Calculations with PET-OMat-S in UPET were used to find which of 11 crystals that contain tungsten has a maximum zone-centre phonon frequency without LO shift of 624.28 cm⁻¹, within 20.00 cm⁻¹. We calculated one candidate at a time. The following table reports, for each candidate, the mean nearest-neighbour distance obtained in earlier calculations.

| candidate | mean nearest-neighbour distance (Å) |
|---|---|
| WSO6 (P6/mmm) | 1.7833 |
| Ti3Al6Ni2W (P2/m) | 2.5664 |
| Nb4WCN4 (R3m) | 2.1897 |
| Cu8W (I4/mmm) | 2.4944 |
| Ti2VW2N5 (I4mm) | 2.0911 |
| WGeO5 (Amm2) | 1.8879 |
| TiRu2WN2 (P4mm) | 2.0391 |
| HfTiWN3 (Imm2) | 2.1496 |
| YbHfWO6 (P4mm) | 2.0443 |
| VWC (Pna2_1) | 2.0453 |
| W2SO9 (Cmmm) | 1.7888 |

The search is guided by a trend seen in earlier results for crystals that contain tungsten. In these, a larger mean nearest-neighbour distance is mostly accompanied by a lower maximum zone-centre phonon frequency without LO shift.

The first candidate was WGeO5, with a maximum zone-centre phonon frequency without LO shift of 847.75 cm⁻¹. The value was too high. The next candidate, HfTiWN3, has a larger mean nearest-neighbour distance of 2.1496 Å, and it gave 624.62 cm⁻¹. It is therefore the crystal that was looked for. The search required two runs.